For NiCu (R-3m), the biaxial strain in the (0001) plane giving a density of 9.698 g/cm³, within 0.030 g/cm³, was sought. The runs used PBEsol in VASP. Runs were available for -2, -1, 0, +1 and +2 %, and only for these.

At −1 %, the starting point, the result was 9.551 g/cm³. It is known that stretching a crystal usually lowers its density. With the value too low, −2 % was chosen next and gave 9.684 g/cm³. This lay close enough to 9.698 g/cm³, and the search was ended after two runs.